This search goes through 12 crystals of four elements looking for an effective hole mass of 0.26 mₑ, within 0.04 mₑ. We run r2SCAN in VASP on one candidate at a time. Here is the band gap of every candidate, as found in earlier calculations.

| candidate | structure | band gap (eV) |
|---|---|---|
| MgZnCd2Se4 | R3m | 1.5 |
| CdPbSeS | I-4m2 | 0.3 |
| AgHgAsS3 | Cc | 1.5 |
| GeSnTeSe | Cm | 0.3 |
| SrCa2Ti3O9 | Amm2 | 2.5 |
| YSc2AlN4 | C2/m | 0.8 |
| MgZnCd2O4 | Amm2 | 1.0 |
| Sc2AlGaO6 | P-6m2 | 3.8 |
| Rb4B4Se5S7 | P1 | 2.3 |
| SrTiAl2O6 | P4/mmm | 0.6 |
| ZnSnPbSe4 | I-4 | 0.9 |
| BaSr2Hf3O9 | P4/mmm | 4.3 |

For crystals of four elements, past results suggest that a larger effective hole mass usually comes with a larger band gap. We pick candidates with that in mind.

The first candidate is Rb4B4Se5S7, and it gives 1.32 mₑ.

That is too high, so we moved to a crystal with a smaller band gap: CdPbSeS, at 0.3 eV. It gives 0.28 mₑ.

That matches the target of 0.26 mₑ, so this crystal is our answer and the search is done.